The biaxial strain in the (0001) plane is varied until the density of AlGa3O6 (R3) lies within 0.02 g/cm³ of 5.54 g/cm³. The density is obtained with PET-OMat-S in UPET 0.3.1. Only the settings -1.5, 0, +1.5 and +3 % are available for calculation.

Run 1 is at 0 % and gives 5.66 g/cm³.

The search has so far given a value that is too high. We used the fact that stretching a crystal usually lowers its density to choose the next setting. That setting is +1.5 %. The result is 5.55 g/cm³. The deviation from 5.54 g/cm³ is within the tolerance. In total, the search took two runs.